Among 9 crystals that contain caesium, one with an effective electron mass of 0.392 mₑ within 0.010 mₑ is sought. PBEsol calculations in FLEUR treat one candidate at a time.

For each candidate, the minimum direct gap is known from earlier calculations:

```
candidate          structure  minimum direct gap (eV)
CsKZnSe2               P-4m2                    1.081
CsPbI3      cubic perovskite                    1.187
CsNa2As              Heusler                    0.591
CsBaI2Cl                Pmmm                    3.472
CsPbBr3     cubic perovskite                    1.428
Cs2LiBiBr6             Fm-3m                    3.245
CsNa2Sb              Heusler                    0.806
Cs2SnPbCl6            P4/mmm                    1.038
Cs3BrCl2               P-6m2                    4.469
```

The candidates are crystals that contain caesium. Earlier results for crystals that contain caesium indicate that a larger minimum direct gap mostly comes with a larger effective electron mass, and this guides which candidate is tried. The first candidate is CsNa2As, with an effective electron mass of 0.075 mₑ. The result falls short of the target. Next is Cs3BrCl2, whose minimum direct gap is larger at 4.469 eV, and it gives 0.397 mₑ. Target reached: Cs3BrCl2 gives 0.397 mₑ, after two runs in total.